The task: among 14 indium-doped crystals, find one with a substitution energy of 3.71 eV, within 0.10 eV. Each candidate takes a PBEsol calculation in the unnamed code, run one after another.

Earlier calculations give the change in volume per atom of each candidate:

<table>
<tr><th>candidate</th><th>crystal structure</th><th>defect</th><th>change in volume (%)</th></tr>
<tr><td>AlCo</td><td>CsCl type</td><td>In-doped, cell of 32 atoms</td><td>2.017</td></tr>
<tr><td>AgSn2</td><td>fluorite</td><td>In-doped, cell of 24 atoms</td><td>-0.341</td></tr>
<tr><td>Ag4SnBi</td><td>F-43m</td><td>In-doped, cell of 24 atoms</td><td>-1.171</td></tr>
<tr><td>PdPtGe</td><td>Pm</td><td>In-doped, cell of 27 atoms</td><td>1.427</td></tr>
<tr><td>ZnCd2Te3</td><td>Imm2</td><td>In-doped, cell of 30 atoms</td><td>2.646</td></tr>
<tr><td>Si3Ge</td><td>P3m1</td><td>In-doped, cell of 64 atoms</td><td>0.848</td></tr>
<tr><td>TiPtSi</td><td>Pnma</td><td>In-doped, cell of 24 atoms</td><td>2.827</td></tr>
<tr><td>MgSiP2</td><td>I-42d</td><td>In-doped, cell of 40 atoms</td><td>-0.044</td></tr>
<tr><td>LaYZn5Pd5</td><td>P3m1</td><td>In-doped, cell of 36 atoms</td><td>1.316</td></tr>
<tr><td>TiS2</td><td>I4_1/amd</td><td>In-doped, cell of 24 atoms</td><td>3.664</td></tr>
<tr><td>GeSn3O8</td><td>C2/m</td><td>In-doped, cell of 48 atoms</td><td>0.769</td></tr>
<tr><td>Co2NiSi6</td><td>P-3m1</td><td>In-doped, cell of 36 atoms</td><td>2.157</td></tr>
<tr><td>WSiGe</td><td>C2/m</td><td>In-doped, cell of 36 atoms</td><td>1.244</td></tr>
<tr><td>Pb5Te3Se2</td><td>R-3m</td><td>In-doped, cell of 30 atoms</td><td>-0.971</td></tr>
</table>

In earlier results for indium-doped crystals, the substitution energy mostly rises with the change in volume per atom, so a larger change in volume per atom points to a higher substitution energy. This guides our choice.

First comes In-doped Co2NiSi6: 1.63 eV. This lies below the target. A crystal with a larger change in volume per atom comes next, namely In-doped TiS2 (3.664 %), and the result is 3.68 eV. So this is the crystal we wanted, found after two runs.